Selection among single layers by effective hole mass

We search 12 single layers for an effective hole mass of 1.435 mₑ, allowing a tolerance of 0.050 mₑ. Each candidate is treated individually with Quantum ESPRESSO at the rev-vdW-DF2 level.

The following table gives the minimum direct gap of the candidates, taken from previous calculations.

```
candidate  minimum direct gap (eV)
HfPtSe2S2                     0.89
InSiTe3                       0.84
WS2                           1.89
V2Sn3O8                       2.23
AlIn2Se3                      1.98
HgPbTe2                       0.46
PtSnS4                        1.69
BiIO                          1.86
AlTlBr4                       3.07
CdPSe3                        1.56
Sb4Se3S3                      1.12
GeH                           1.07
```

The choice of the next candidate is informed by earlier results for single layers, in which the effective hole mass tends to be larger where the minimum direct gap is larger.

Calculation of the effective hole mass of Sb4Se3S3, the first candidate, gives 0.342 mₑ. This result is too low, so a crystal with a larger minimum direct gap is chosen next: V2Sn3O8, with a minimum direct gap of 2.23 eV. It gives 1.468 mₑ. With this result, the desired crystal has been found after two runs in total.